Finding the strain along [1-100] under uniaxial stress that gives Te (P3_221) the wanted transverse strain

We want to find the strain along [1-100] under uniaxial stress at which Te (P3_221) has a transverse strain of -0.317 %, give or take 0.040 %. To find it, we run PBEsol in VASP. We can only run the calculation at a fixed set of settings, namely -1.6, -0.8, +0.8 and +1.6 %.

The first run, at +1.6 %, gives -0.409 %.

The current value is too low. It is known that a crystal that is stretched in one direction usually shrinks across it. Following that, the next setting is -0.8 %, with a result of 0.219 %.

The target lies between the results at -0.8 % and +1.6 %, so we try +0.8 %, which sits between them. It gives -0.206 %.

The search ends without a match. Settings +0.8 % and +1.6 % are neighbours, and the target of -0.317 % lies between their results, but neither result is within the tolerance. The closer of the two is +1.6 %, at -0.409 %. Drawing a straight line between the two results, the target would be reached at about +1.24 %.